Target: an effective electron mass of 0.18 mₑ, within 0.02 mₑ. Candidates: 14 crystals that contain indium. Method: r2SCAN in the unnamed code, one calculation per candidate.

Each candidate's band gap is available from earlier work, summarised here:

```
candidate,structure,band gap (eV)
ScInC3N6,R3c,3.215
AlIn3AsP3,Cm,1.389
Al2In4SbAs3P2,P1,0.768
Mg2GaIn3O8,R-3m,2.671
InAsO4,Cmmm,0.775
Y2Sc5InN8,P4/mmm,0.635
AlGaInAs3,C222_1,1.056
AlGa3InN5,R3m,1.166
Sc4GaInN6,Pm,1.438
Ga3In2As5,C2,0.533
CuInS2,P-4m2,0.324
Al2InCu3O6,C2/m,1.658
InCd2AgSe4,I-42m,0.667
Al2InB2N5,R3m,1.363
```

The choice is guided by a trend seen earlier for crystals that contain indium: those with a larger band gap tend to have a larger effective electron mass.

First up is ScInC3N6, which gives 1.06 mₑ. The result is above the target. Moving to a smaller band gap, we try InCd2AgSe4 (0.667 eV), which gives 0.08 mₑ. A linear estimate from the last two results points to a band gap of about 0.927 eV. The closest remaining candidate is AlGaInAs3 (1.056 eV), which gives 0.07 mₑ. The result for AlGaInAs3 moved away from the target, against the rule of thumb, so band gap is not all that counts. The search goes on. Since the value falls short, we turn to Al2InB2N5, with a larger band gap of 1.363 eV. The result is 0.50 mₑ. Using a linear estimate, a band gap of about 1.135 eV should hit the target. The best match left is AlGa3InN5, with 1.166 eV, and its result is 0.17 mₑ. This crystal fits the target, and the search ends here.